At what biaxial strain in the (001) plane does the density of BaAl2In2 (Imm2) come to 5.12 g/cm³, within 0.01 g/cm³? Calculations with PET-OMat-S in UPET answer this. The available settings are limited to 0, +1.2, +2.4 and +3.6 %.

The first calculation is done at +3.6 %. It comes out at 4.96 g/cm³. Our current value is too low, and stretching a crystal usually lowers its density. The search therefore moves to +1.2 %, which gives 5.06 g/cm³.

The last two runs, joined by a straight line, put the target at roughly -0.2 %. At 0 %, the closest setting to that, the result is 5.12 g/cm³. This is close enough to the target, and no further runs are needed.